This section determines the biaxial strain in the (100) plane at which ZrHfTi2O8 (C2/m) has a density of 6.01 g/cm³, to within 0.01 g/cm³, using PBEsol calculations in VASP. Only a fixed set of settings could be run, namely -1, -0.5, 0, +0.5 and +1 %.

My first calculation was made at 0 % and gave 5.97 g/cm³. The last result was too low, and because stretching a crystal usually lowers its density, the following run used -1 %. It returned 6.02 g/cm³. The result meets the target of 6.01 g/cm³ within the tolerance, which ended the search after two runs. Interpolating between the runs, exactly 6.01 g/cm³ would be reached at about -0.800 %.